### Search among sheets that contain scandium for a given ionisation energy

Sought: which of 8 sheets that contain scandium has an ionisation energy of 5.59 eV, within 0.10 eV. The ionisation energy is calculated with r2SCAN in VASP 6.6.1, one candidate at a time.

Earlier calculations give the following values of mean nearest-neighbour distance for the candidates.

| candidate | mean nearest-neighbour distance (Å) |
|---|---|
| Sc4Te3Se3 | 2.7684 |
| Sc2Pb2S5 | 2.7147 |
| ScFeCl6 | 2.4047 |
| Sc2Sn2S5 | 2.6883 |
| Sc2GeTe4 | 2.9008 |
| Sc2TeSe2 | 2.7461 |
| ScAlCl6 | 2.3517 |
| ScCl3 | 2.4964 |

The choice was guided by earlier results for sheets that contain scandium: where the mean nearest-neighbour distance is larger, the ionisation energy is mostly lower.

The search starts with ScCl3, for which an ionisation energy of 8.57 eV is obtained. Since the last value exceeds the target, a candidate with a larger mean nearest-neighbour distance is chosen. Sc2GeTe4 (2.9008 Å) gives 5.63 eV. With this, a crystal matching the target of 5.59 eV is identified. The search ends here.